### Setting the volume per atom of Cr2MoSi6 (C222) by biaxial strain in the (010) plane

Sought here is the biaxial strain in the (010) plane at which Cr2MoSi6 (C222) attains a volume per atom of 12.17 Å³, within 0.01 Å³, as calculated with PBEsol in GPAW 26.7.0. Runs are restricted to -0.5, 0, +0.5 and +1 %, and no intermediate settings can be computed.

At 0 %, the first run gives 12.26 Å³. So far the value is too high. Since stretching a crystal usually gives it more volume, the next setting lies on the side that corrects this, and -0.5 % gives 12.16 Å³. Since the result falls within the tolerance of the target, the search ends.